Which pressure gives FeNi (CsCl type) a mean nearest-neighbour distance of 2.4357 Å, within 0.0020 Å? We find out by calculation with PBE in VASP. Only the settings 0, 2.5, 5 and 7.5 GPa are open to us.

The search starts at 5 GPa, which gives 2.4466 Å. So far the value is too high. We know that pressure usually brings the atoms closer together. The search therefore moves to 7.5 GPa. The result is 2.4364 Å. This meets the target within the tolerance. The search took two runs.